Which strain along [100] under uniaxial stress gives TiAg (P4/nmm) a uniaxial stress of 1.5 GPa? We accept results within 0.2 GPa. The calculations use VASP 6.6.1 with PBEsol. Only a fixed set of settings can be used. These are -1.5, -0.75, +0.75 and +1.5 %.

We start at +0.75 %. The result is 1.1 GPa.

With the value too low, and knowing that more stretching needs more tensile stress, we choose +1.5 %. This run gives 2.2 GPa.

The search ends without a match. The settings +0.75 % and +1.5 % are next to each other, and 1.5 GPa lies between their results. Both miss the tolerance. +0.75 % comes closest, at 1.1 GPa. Linear interpolation between the two gives about +1.02 %.